## Screening single layers for a target work function

Which of 10 single layers has a work function of 4.7 eV, to within 0.1 eV? We calculate the work function with PBEsol in VASP, one candidate at a time. Earlier calculations give the following values of mean nearest-neighbour distance for the candidates.

| candidate | mean nearest-neighbour distance (Å) |
|---|---|
| ZrReS4 | 2.4118 |
| TaNbSb2S8 | 2.4750 |
| Zr2WSnSe8 | 2.5921 |
| Ta2GeO2 | 2.0641 |
| Ge2Bi2Te | 2.6857 |
| ZrHfTaSe6 | 2.6168 |
| TiWSe4 | 2.5259 |
| ZrSiTe | 2.7631 |
| Ge2TeN2 | 2.1108 |
| TaCrTe4 | 2.6856 |

We let earlier results for single layers guide the choice. In those, a larger mean nearest-neighbour distance mostly came with a smaller work function. We begin with Ge2Bi2Te, for which the calculation gives 4.1 eV. Since we are below the target, we choose a crystal with a smaller mean nearest-neighbour distance. TaNbSb2S8, at 2.4750 Å, gives 5.5 eV. Joining the last two results by a straight line, we expect the target at a mean nearest-neighbour distance near 2.5954 Å. The closest remaining candidate is Zr2WSnSe8 (2.5921 Å), which gives 5.2 eV. The result is above the target. We therefore try TaCrTe4, with a larger mean nearest-neighbour distance of 2.6856 Å, and obtain 4.6 eV. That is close enough to the target of 4.7 eV, so this crystal is our answer.